Among 8 films with (110) faces, I'm looking for one whose ionisation energy comes to 5.5 eV, within 0.1 eV. Method: LDA in GPAW 26.7.0, one candidate per run. For each candidate, the band gap from earlier calculations is as follows.

\begin{tabular}{lrrr}
\hline
candidate & crystal structure & film & band gap (eV) \\
\hline
AgGaS2(110) & I-42d & 4.0 Å & 2.441 \\
SrF2(110) & fluorite & 12.0 Å & 5.760 \\
SiO2(110) & – & 12 Å, O at the surface & 3.847 \\
GaSb(110) & zinc blende & 12.8 Å & 0.431 \\
Sn(110) & diamond & 11.8 Å, H-capped & 0.347 \\
B5P3N2(110) & – & 8 Å, N at the surface & 0.395 \\
Si4SeO7(110) & – & 12 Å, Se at the surface & 2.439 \\
AgInTe2(110) & I-42d & 9.0 Å & 1.006 \\
\hline
\end{tabular}

Among films with (110) faces, a larger band gap has mostly gone with a higher ionisation energy in earlier results, so the search uses that as a guide. The first run is for GaSb(110): 4.5 eV. The result is below the target, so the next candidate should have a larger band gap. Si4SeO7(110) has 2.439 eV and comes out at 6.8 eV. The last two results, joined by a straight line, point to a band gap of about 1.304 eV. Among the candidates left, AgInTe2(110) is nearest, with 1.006 eV, and gives 5.3 eV. Nothing found after three runs. The goal was 5.5 eV, and the results point to a band gap somewhere between 1.006 eV and 2.439 eV. No candidate left to try sits in that range. The nearest value came from AgInTe2(110), with 5.3 eV.